In this example we wanted to know at which pressure the lattice parameter c of C4S3N5 (P-1) reached 9.45 Å, within 0.03 Å. We answered this with HSE06+D3(BJ) calculations in the unnamed code. We restricted ourselves to 0, 1, 2 and 4 GPa, because no calculations could be carried out at any other setting.

We began with a run at 0 GPa, which gave 10.00 Å. At this point the value was too high. We knew that pressure usually shortens the lattice parameters, so we chose 1 GPa as the next setting, on the side that this pointed to. It gave 9.79 Å.

We drew a straight line through the last two results. It crossed the target at about 2.6 GPa, so we ran the nearest available setting, 2 GPa, and got 9.66 Å. A straight line through the last two runs reached the target at about 3.6 GPa. The nearest setting available was 4 GPa, which gave 9.47 Å. The value lay within the tolerance, and the search was complete after four runs.